Calculations with PET-MAD-S 1.6, run in UPET, were set up to find the biaxial strain in the (0001) plane at which the strain normal to the plane of Y3Sc2InN6 (P3m1) reached -0.5 %, give or take 0.1 %. Only a fixed set of settings was available for the simulations: -1, -0.5, +0.5 and +1 %.

The search began at +0.5 %, which gave -0.2 %. The value so far was too high. Since a crystal that is stretched in a plane usually gets thinner across it, the next run used +1 %, which gave -0.5 %. With that, the target of -0.5 % was met, and the search stopped.